This memo records a search for the biaxial strain in the (0001) plane at which K5CuSb2 (R-3m) reaches a density of 2.93 g/cm³, give or take 0.01 g/cm³. All runs use PBEsol in the unnamed plane-wave code. I can run the calculation at -2.4, -1.2, 0, +1.2 and +2.4 % and at no other setting.

The first run, at 0 %, gives 2.99 g/cm³.

It is known that stretching a crystal usually lowers its density. The value I have is too high, so I stepped to +1.2 % on the appropriate side and obtained 2.93 g/cm³. That meets the target within tolerance. I ended the search after two runs.